Search over 12 crystals of space group P2_1/c for a band gap of 0.804 eV, to within 0.100 eV. Calculations: LDA in GPAW 26.7.0, one crystal at a time. Structures were relaxed beforehand with PBE. The mean atomic mass of each candidate is already known:

| candidate | mean atomic mass (u) |
|---|---|
| ZnGeN2 | 41.5 |
| RuAs4 | 80.2 |
| Li2SO4 | 15.7 |
| CuP2 | 41.8 |
| Co2SiGe | 54.6 |
| TiSnO4 | 38.4 |
| TaNO | 70.3 |
| CdSb4 | 119.9 |
| SiGeO4 | 27.5 |
| YTaO4 | 55.6 |
| YNbO4 | 41.0 |
| PdTeSe | 104.3 |

Within crystals of space group P2_1/c, earlier results suggest that a higher mean atomic mass mostly means a smaller band gap. Candidates picked with that in mind.

First candidate: SiGeO4, band gap 1.655 eV. Too high, so next a crystal with a higher mean atomic mass: CuP2 (mean atomic mass 41.8 u), which gives 0.762 eV. This is the crystal sought (target 0.804 eV). Search stopped after two runs.